## Matching a required longitudinal speed of sound within a set of crystals that contain palladium

Our goal is a crystal with a longitudinal speed of sound of 3.4 km/s, allowing 0.1 km/s either way. There are 11 crystals that contain palladium to choose from, and each calculation, done with PET-OMat-S in UPET, covers one of them.

Here is the mean nearest-neighbour distance of each candidate, taken from earlier calculations.

| candidate | structure | mean nearest-neighbour distance (Å) |
|---|---|---|
| AgPd3Sn | R3m | 2.771 |
| FeCoPd2 | Pmmm | 2.668 |
| InAu2PdSb | P3m1 | 2.787 |
| Co2PdIrGe4 | Pm | 2.421 |
| HfPdSi2 | Pmc2_1 | 2.528 |
| PdRu3Ge4 | Pm | 2.494 |
| NiPdB2 | Pmn2_1 | 1.974 |
| Cr2Pd3Pt5 | Pm | 2.734 |
| Fe8Co4NiPd3 | Pmm2 | 2.521 |
| CoNi2Pd | P-6m2 | 2.485 |
| CoNi2Pd2 | R3m | 2.559 |

For crystals that contain palladium, earlier results show the mean nearest-neighbour distance and the longitudinal speed of sound mostly moving in opposite directions, so a larger mean nearest-neighbour distance suggests a lower longitudinal speed of sound. That guides our choice. Our first calculation is for Fe8Co4NiPd3, and it gives a longitudinal speed of sound of 4.1 km/s. Too high a result points to a larger mean nearest-neighbour distance, and FeCoPd2, at 2.668 Å, is calculated next, yielding 5.0 km/s. So FeCoPd2 did not behave as the rule of thumb predicts. The mean nearest-neighbour distance does not tell the whole story, but we continue the search. Since the result exceeds the target, the next candidate has a larger mean nearest-neighbour distance. This is InAu2PdSb (2.787 Å), which gives 2.9 km/s. The last two results define a straight line that meets the target at a mean nearest-neighbour distance of around 2.759 Å. The nearest remaining crystal is AgPd3Sn (2.771 Å), which gives 3.4 km/s. That matches the target of 3.4 km/s, so the search ends with this crystal.